For AlCo (R-3m), the thickness of a film with (11-20) faces is sought at which the density of states near the Fermi level equals 0.857 states/eV per atom within 0.020 states/eV per atom. All runs use PBE in VASP 6.6.1. Runs exist for 4.1, 5.4, 6.8 and 8.1 Å only.

A first calculation at 6.8 Å returns 0.981 states/eV per atom.

This is too high. A single run does not show which way to go, so a second run is made at 4.1 Å. It gives 1.173 states/eV per atom.

The last step went the wrong way, so the next run is on the other side, at 8.1 Å. It gives 0.869 states/eV per atom.

That result meets the target of 0.857 states/eV per atom within the tolerance, so no further runs are needed.